### The minimum direct gap of Ba2ZrPbO6 (P4/mmm) as a function of the strain along [001] under uniaxial stress

We want to find the strain along [001] under uniaxial stress at which the minimum direct gap of Ba2ZrPbO6 (P4/mmm) reaches 0.716 eV, within 0.020 eV. To answer this, we run PBEsol calculations in the unnamed code. Keep in mind that runs are possible at -1, 0, +1 and +2 % and at no other settings.

Our starting point is 0 %. There the result is 0.905 eV.

Since the result is too high and one run does not show which way to move, a second run follows at +1 %. It yields 0.788 eV.

Fitting a straight line to the last two points, we expect the target at roughly +1.6 %. The closest available choice, +2 %, yields 0.675 eV.

At this point the search stops. The results for +1 % and +2 %, two adjacent settings, enclose the target of 0.716 eV, but neither is within the tolerance, and no setting lies between them. Of the two, +2 % comes closest with 0.675 eV. Interpolating linearly, one would expect the target near +1.6 %.

The following table gathers every run discussed so far, listed in the order in which they were performed.

| strain (%) | minimum direct gap (eV) |
|---|---|
| 0 | 0.905 |
| 1 | 0.788 |
| 2 | 0.675 |